## Searching crystals that contain tin for a wanted band gap

The task is to pick, from 12 crystals that contain tin, one with a band gap of 0.49 eV, allowing 0.08 eV either way. The band gap of each candidate is calculated with WC in SIESTA 5.4.2, one at a time. Before these calculations, the structures had been relaxed with another method, r2SCAN.

To guide the search, we can use the mean atomic mass of each candidate, which is already known and given in the table.

| candidate | mean atomic mass (u) |
|---|---|
| Cd2SnPb2Te5 (R3m) | 140 |
| NiCuPdSn (F-43m) | 87 |
| Nb3Sn (Pm-3n) | 99 |
| Zn4SiSnO8 (F-43m) | 38 |
| BaAg2SnS4 (I222) | 75 |
| RuSn2 (I4/mcm) | 113 |
| Ti3SnO8 (C2/m) | 33 |
| WSnO5 (Cm) | 55 |
| SnO2 (rutile) | 50 |
| MgCdSn2O6 (R3) | 47 |
| GeSnO4 (C2) | 43 |
| Ba3Nb2SnO9 (P-3m1) | 57 |

Among crystals that contain tin, earlier results show that the band gap is mostly smaller when the mean atomic mass is higher. This guided which candidate we tried.

1. First we calculate GeSnO4, which gives 2.66 eV.
2. This is too high, so we next take a crystal with a higher mean atomic mass: Cd2SnPb2Te5, whose mean atomic mass is 140 u. It gives 0.00 eV.
3. A straight line through the last two results puts the target at a mean atomic mass of about 122 u. Of the candidates left, RuSn2 comes nearest, with 113 u, and it gives 0.00 eV.
4. That is too low. The next candidate should have a lower mean atomic mass, so we choose Nb3Sn, with 99 u, and obtain 0.00 eV.
5. That lies below the target, so we move to NiCuPdSn, which has a lower mean atomic mass of 87 u. The calculation gives 0.00 eV.
6. Since we are below the target, we look for a lower mean atomic mass. For BaAg2SnS4 it is 75 u, and the result is 0.46 eV.

So this is the crystal that was sought, and the search ends at this point.